AlAgTe2 (P3m1): share of Ag replaced by Li required for a target lattice parameter a

The aim is the share of Ag replaced by Li that brings the lattice parameter a of AlAgTe2 (P3m1) to 3.9754 Å, within 0.0006 Å. Calculations with LC-ωPBE in VASP 6.6.1 answer this. Computations were restricted to 0, 33.3, 66.7 and 100 %.

A first run at 33.3 % gives 3.9706 Å. Too low, but with one run the direction is unknown. A second run at 66.7 % gives 3.9758 Å.

This is within tolerance of the target, and the search ends. By interpolation, the value would be exactly 3.9754 Å at about 64.1 %.